This search looks for the strain along [010] under uniaxial stress giving Ni4SiGe3 (Pm) a transverse strain of 0.85 %, with a tolerance of 0.09 %. Each run is a PET-OMAD-S calculation in UPET. Worth bearing in mind that runs are limited to -2, -1, +1 and +2 %.

A first calculation at +1 % comes out at -0.47 %.

-1 % was chosen next because a crystal that is stretched in one direction usually shrinks across it and the last value was too low. It comes out at 0.44 %.

By a linear estimate the target sits at about -1.9 %, so the next run is at the nearest available setting, -2 %. Result: 0.89 %.

That is near enough to 0.85 %. Search finished after three runs.